The task: find the strain along [11-20] under uniaxial stress that gives Si5SnC6 (P3m1) a uniaxial stress of -8.9 GPa, within 1.0 GPa. We calculate with GFN1-xTB in tblite. We restrict the search to the settings we can compute, which are -3, -1.5, +1.5 and +3 %.

We start at -1.5 %. The result is -5.4 GPa.

Physics points the way here: more stretching needs more tensile stress. With the value too high, we pick -3 %. The result is -11.0 GPa.

The target of -8.9 GPa sits between the results of -3 % and -1.5 %, two adjacent settings. Neither is close enough. So the search stops here. The nearer one is -3 %, which gives -11.0 GPa. A straight line between them meets the target at about -2.4 %.